We require a crystal, from 11 films that contain titanium, whose density of states near the Fermi level is 0.53 states/eV per atom (tolerance 0.02 states/eV per atom). Each candidate is calculated in turn with SIESTA at the PW91 level.

Earlier calculations give the following values of mean nearest-neighbour distance for the candidates.

| candidate | crystal structure | film | mean nearest-neighbour distance (Å) |
|---|---|---|---|
| Ti2Si2GeSn(010) | – | 8 Å, Sn at the surface | 2.56 |
| Ti4PdSi(11-20) | P-6m2 | 4.5 Å | 2.61 |
| Ti2CN(110) | P4/mmm | 8.5 Å | 2.08 |
| TiSiGe(010) | – | 8 Å, Ge at the surface | 2.53 |
| TiW4(110) | C2/m | 8.4 Å | 2.60 |
| TiCu(100) | P4/nmm | 10.9 Å | 2.57 |
| TiPdSi2(100) | Pmn2_1 | 7.8 Å | 2.51 |
| Ti2Si2GeC(010) | – | 8 Å, C at the surface | 2.35 |
| TiGaN2(001) | – | 8 Å, Ti at the surface | 2.11 |
| HfTiN(100) | Pmn2_1 | 7.9 Å | 2.07 |
| Ti2TaSi2Ge(010) | – | 8 Å, Ta at the surface | 2.52 |

In films that contain titanium, earlier calculations show the density of states near the Fermi level tending to be higher when the mean nearest-neighbour distance is larger. Candidates are chosen with this in mind.

The first candidate is Ti2CN(110), with a density of states near the Fermi level of 0.27 states/eV per atom.

This is below the target, so a crystal with a larger mean nearest-neighbour distance was chosen next: TiGaN2(001), whose mean nearest-neighbour distance is 2.11 Å. It gives 0.41 states/eV per atom.

Next comes Ti2Si2GeC(010), chosen for its larger mean nearest-neighbour distance of 2.35 Å because the last result was too low, and it yields 0.49 states/eV per atom.

From the last two results, a linear estimate puts the target at a mean nearest-neighbour distance of roughly 2.47 Å. Among those left, TiPdSi2(100) is nearest with 2.51 Å. It yielded 0.53 states/eV per atom.

That identifies the crystal sought. The search is complete after four runs.